**The mean nearest-neighbour distance of TiAlIrRu (P4mm) as a function of pressure**

The question is at which pressure the mean nearest-neighbour distance of TiAlIrRu (P4mm) reaches 2.600 Å, within 0.002 Å. Calculations with PBEsol in GPAW 26.7.0 answer it. Calculations are available only at 0, 3, 6 and 9 GPa, so the answer must be chosen from these settings.

The first run, at 9 GPa, gives 2.570 Å. The value so far is too low. Since pressure usually brings the atoms closer together, the next run uses 3 GPa, which gives 2.591 Å. A linear estimate from the last two results puts the target at about 0.4 GPa, so the run is made at 0 GPa, the closest setting available, and gives 2.601 Å. The search thus ends at 0 GPa, with 2.601 Å after three runs.